**Finding the strain along [001] under uniaxial stress at which SnPbTe2 (P4/mmm) has the desired density**

Calculations with WC, run in GPAW, are used to find the strain along [001] under uniaxial stress that gives SnPbTe2 (P4/mmm) a density of 7.394 g/cm³ within 0.008 g/cm³. The runs are restricted to the settings 0, +0.8, +1.6 and +2.4 %. Intermediate values cannot be computed.

At +0.8 %, the first calculation yields 7.444 g/cm³. As stretching a crystal usually lowers its density, and the present result is too high, the setting +1.6 % lies on the appropriate side. Its run gives 7.390 g/cm³. This agrees with the target of 7.394 g/cm³ within the tolerance. The search stops.